**Matching a target volume per atom in Zr3HfO8 (P-4m2) by varying the biaxial strain in the (001) plane**

The biaxial strain in the (001) plane is sought at which the volume per atom of Zr3HfO8 (P-4m2) reaches 11.337 Å³, within 0.020 Å³. This is answered by calculations with SevenNet-0 in SevenNet. Runs are possible only at -2.4, -1.6, -0.8 and 0 %.

First, 0 % is tried. It gives 11.622 Å³. -1.6 % is chosen next. The reason is that the current value is too high and stretching a crystal usually gives it more volume. The run at -1.6 % gives 11.346 Å³. This lies within the tolerance of the target. The search is finished after two runs.